The target is an ionisation energy of 5.76 eV with a tolerance of 0.10 eV, among 12 films with (010) faces. Calculations use HSE06@PBE in GPAW 26.7.0, one candidate at a time. The calculations start from structures that had already been relaxed with LDA.

Earlier calculations give the band gap of each candidate:

| candidate | crystal structure | film | band gap (eV) |
|---|---|---|---|
| ZrPbS3(010) | Pnma | 5.6 Å | 2.56 |
| NbAlO4(010) | Cmmm | 9.7 Å | 3.49 |
| GaAl3As4(010) | Cm | 8.0 Å | 2.28 |
| HfSnS3(010) | Pnma | 5.5 Å | 2.46 |
| Si2N2O(010) | Cmc2_1 | 5.5 Å | 4.08 |
| GeSnTe2(010) | Cm | 4.3 Å | 0.81 |
| ZnCd2SeS2(010) | Cm | 8.0 Å | 2.79 |
| ZrHfO4(010) | Pc | 10.0 Å | 5.33 |
| Ta2O5(010) | Cmmm | 6.4 Å | 3.83 |
| ZnHg2Te3(010) | – | 13 Å, Te at the surface | 1.42 |
| Ga3AlAs4(010) | Cm | 9.9 Å | 1.91 |
| SiGeN2O(010) | Cc | 5.6 Å | 3.41 |

Earlier results for films with (010) faces show that those with a larger band gap mostly have a higher ionisation energy. This guides the choice.

The first calculation, for ZnCd2SeS2(010), gives an ionisation energy of 6.49 eV. The last result is above the target, so Ga3AlAs4(010) follows, whose band gap of 1.91 eV is smaller. It yields 5.56 eV. The last two results, joined by a straight line, point to a band gap of roughly 2.10 eV. Among those left, GaAl3As4(010) is closest at 2.28 eV, and its result is 5.82 eV. The result meets the target, so this crystal ends the search.